The search varies the share of Mg replaced by Zn until the mean nearest-neighbour distance of Mg3As2P4 (P-43m) matches 2.523 Å within 0.003 Å, using r2SCAN in the unnamed code. Runs are possible at 0, 33.3, 66.7 and 100 % only.

At 100 %, the first calculation gives 2.457 Å. The opening run takes the outermost setting and falls short of the target. No setting lies further out, so the next candidate is 66.7 %. It gives 2.472 Å. The direction is right, the step too small. The next run, at 33.3 %, gives 2.486 Å. The step went the right way and stopped short, so the run at 0 %, further along, follows and gives 2.522 Å. This lies within the tolerance, so the search stops here.